# SiC (P6_3mc): density against biaxial strain in the (0001) plane

The density of SiC (P6_3mc) should come to 3.27 g/cm³, within 0.01 g/cm³. Runs with LDA in GPAW search for the biaxial strain in the (0001) plane that gives it. We can run at -1.5, -0.75, 0, +0.75 and +1.5 % only.

First run at +1.5 %: 3.18 g/cm³. The value so far is too low. Since stretching a crystal usually lowers its density, the next run uses +0.75 %, which gives 3.23 g/cm³. Drawing a straight line through the last two results puts the target near +0.15 %. The closest available setting is 0 %, which gives 3.27 g/cm³. This meets the target of 3.27 g/cm³ within tolerance, and no further runs are needed.